We search 10 crystals of space group P3m1 that contain carbon for one with a density of 2.74 g/cm³ to within 0.30 g/cm³, running optB88-vdW calculations in SIESTA 5.4.2 one candidate at a time. Below, each candidate is listed with its mean atomic mass, which we already know.

\begin{tabular}{lr}
\hline
candidate & mean atomic mass (u) \\
\hline
HfC & 95 \\
Si3PbC4 & 42 \\
HfSiC2 & 58 \\
ZrHgCO & 80 \\
Si3GeC4 & 26 \\
Si4GeC3 & 28 \\
Ti2Ta3Nb3C4 & 80 \\
Si3SnC4 & 31 \\
Si3C & 24 \\
GePbCO & 77 \\
\hline
\end{tabular}

Earlier results give us a hint for crystals of space group P3m1 that contain carbon. Those whose mean atomic mass is higher mostly have a density that is higher, so we pick candidates with that in mind.

We start with Si3GeC4, whose density comes out as 3.82 g/cm³. With the result above the target, the next choice is Si3C, which has a lower mean atomic mass of 24 u. Its result is 2.61 g/cm³. Si3C gives 2.61 g/cm³, which meets the target of 2.74 g/cm³. We needed two runs to get there.